In this exercise, we look for the share of Ni replaced by Co at which Ni2AuSn (P4/mmm) has a density of states near the Fermi level of 0.646 states/eV per atom, to within 0.020 states/eV per atom. The calculations use PW91 in VASP 6.6.1. Before these calculations, all structures were relaxed with PBE. You can only run the calculation at the following settings: 0, 25, 50, 75 and 100 %.

Our first run is at 50 %. The result is 0.792 states/eV per atom.

The result is too high, but a single run cannot tell us which way to move. A second run at 0 % gives 0.589 states/eV per atom.

The linear estimate from the last two runs is about 14 %. Of the available settings, 25 % is nearest. It gives 0.645 states/eV per atom.

The result is within the tolerance, and the search is finished after three runs.

All runs so far are summarised below, listed in the order in which they were made.

```
share replaced (%)	DOS within 0.4 eV of the Fermi level (states/eV per atom)
50	0.792
0	0.589
25	0.645
```